We sought the pressure at which the Fermi velocity of Cu2IN (I-4m2) reaches 3.70 ×10⁵ m/s, within 0.01 ×10⁵ m/s, using LDA calculations in VASP 6.6.1. Runs are available at 0, 2, 4, 6 and 8 GPa and at no other settings.

The first run, at 0 GPa, gives 3.55 ×10⁵ m/s.

An undershoot at the very first run, which used the outermost setting, leaves a single direction open. Moving one step in that direction, to 2 GPa, gives 3.59 ×10⁵ m/s.

A straight line through the last two runs reaches the target at about 7.5 GPa. The nearest available setting is 8 GPa, which gives 3.70 ×10⁵ m/s.

As this falls within the tolerance, the search stops, having taken three runs in total.

The following table gives every run mentioned above, in the sequence in which the runs were carried out.

```
pressure (GPa)  mean Fermi velocity (×10⁵ m/s)
0                                         3.55
2                                         3.59
8                                         3.70
```